A target volume per atom of 9.913 Å³ for GeO2 (rutile), within 0.030 Å³, is approached by varying the biaxial strain in the (001) plane, with each run computed using PET-OMat-S in UPET. The accessible settings were limited to -2, -1, 0, +1 and +2 %, and no intermediate values were considered.

The first run, at 0 %, gives 9.758 Å³. +2 % was tried next, because the value so far was too low and stretching a crystal usually gives it more volume. It gave 10.043 Å³.

Linear estimation based on the last two runs gives a setting of about +1.1 %. The run at +1 %, the closest available, results in 9.900 Å³. The search is concluded at +1 %, where 9.900 Å³ meets the target. Three runs were performed in total.